### Identifying a crystal with a required volume per atom among crystals of space group P6/mmm

The aim of this search is to identify, among 11 crystals of space group P6/mmm, one whose volume per atom equals 35.13 Å³ to within 0.80 Å³. Each candidate was calculated individually with VASP at the PBE level.

The candidates and their known mean atomic mass are as follows.

\begin{tabular}{lr}
\hline
candidate & mean atomic mass (u) \\
\hline
Au2W3 & 189.1 \\
YGaF4 & 39.1 \\
LuY3Cl2 & 85.4 \\
TaAgS2 & 88.2 \\
TiIn2 & 92.5 \\
Rb2ZrH4 & 38.0 \\
Nb2SiB2 & 47.1 \\
RbTaAs2 & 104.1 \\
Mg2Be & 19.2 \\
KTaO3 & 53.6 \\
Cs2H & 88.9 \\
\hline
\end{tabular}

Previous results for crystals of space group P6/mmm show a general tendency for the volume per atom to be larger when the mean atomic mass is higher, and candidates were chosen with this in mind.

The first calculation, for Mg2Be, yields a volume per atom of 17.65 Å³.

Since the result is too low, a candidate with a higher mean atomic mass was selected, namely LuY3Cl2 (85.4 u), which gives 26.72 Å³.

The result is under the target, so we moved to TiIn2, a crystal with a higher mean atomic mass (92.5 u). Its value is 21.20 Å³.

Contrary to the expected trend, TiIn2 moves the result away from the target, so the mean atomic mass cannot be the sole guide. As the result falls short of the target, we turned to RbTaAs2, whose mean atomic mass is higher (104.1 u). The calculated value is 35.60 Å³.

The search thus ends with this crystal, whose value agrees with the target of 35.13 Å³ within the tolerance.